### Target minimum direct gap of CaSiO3 (cubic perovskite): search over strain along [001] under uniaxial stress

For CaSiO3 (cubic perovskite), the strain along [001] under uniaxial stress is to be found at which the minimum direct gap equals 5.198 eV to within 0.010 eV. The question is answered by calculations with PBEsol, using Quantum ESPRESSO 7.5. No settings other than -4.5, -3, -1.5 and 0 % were considered in the calculations.

The search is started at -4.5 %, where 5.288 eV is obtained. A value that was too high was obtained in the first run, which used one of the two extreme settings. The remaining candidates all lay on one side, and -3 % was taken next. The result was 5.197 eV. The deviation from the target is within the tolerance. The search was therefore closed.